**Candidates from crystals that contain hydrogen for a required band gap**

Aim: among 9 crystals that contain hydrogen, find one with a band gap of 3.25 eV (tolerance 0.20 eV). Each candidate is calculated in turn with PBE, using SIESTA. These calculations use geometries relaxed earlier with PBEsol.

Before starting, the mean atomic mass of each crystal is available, as follows.

| candidate | mean atomic mass (u) |
|---|---|
| MgZnAg2H6 (Fm-3m) | 31 |
| AlHO2 (Pa-3) | 15 |
| LuTiH4 (P4/mmm) | 38 |
| La4H2N3F (P2/m) | 62 |
| RbScH8N4 (P4/n) | 14 |
| BaGa2H2 (P-3m1) | 56 |
| ZrZnH6 (R-3m) | 20 |
| RbGaH8N4 (P4/n) | 16 |
| MgZnHF3 (Cmcm) | 25 |

Past results for crystals that contain hydrogen: where the mean atomic mass is higher, the band gap is mostly smaller. Choosing candidates on that basis.

Run 1: AlHO2, with a band gap of 5.48 eV. The value is too high, so the next pick has a higher mean atomic mass. MgZnAg2H6, with 31 u, gives 0.00 eV. The last two results, joined by a straight line, meet the target at a mean atomic mass of about 22 u. Of the remaining crystals, ZrZnH6 (20 u) is closest. It gives 0.00 eV. Too low, so next a crystal with a lower mean atomic mass: RbGaH8N4 (mean atomic mass 16 u), which gives 3.28 eV. This crystal meets the target of 3.25 eV. Search ended after four runs.